# Search over biaxial strain in the (11-20) plane for a wanted volume per atom of Bi2TeSe2 (R-3m)

The volume per atom of Bi2TeSe2 (R-3m) is to reach 32.62 Å³ within 0.20 Å³. The biaxial strain in the (11-20) plane needed is found by calculations with r2SCAN+D3(BJ) in VASP. Of all settings, only 0, +1.5, +3 and +4.5 % can be used for runs.

Starting at +3 %, the result is 32.23 Å³.

The value so far is too low. Since stretching a crystal usually gives it more volume, the next setting is +4.5 %, which gives 32.98 Å³. Between +3 % and +4.5 % the result passes 32.62 Å³, but neither setting is close enough. Best available: +4.5 %, 32.98 Å³. Estimated crossing by linear interpolation: about +3.8 %.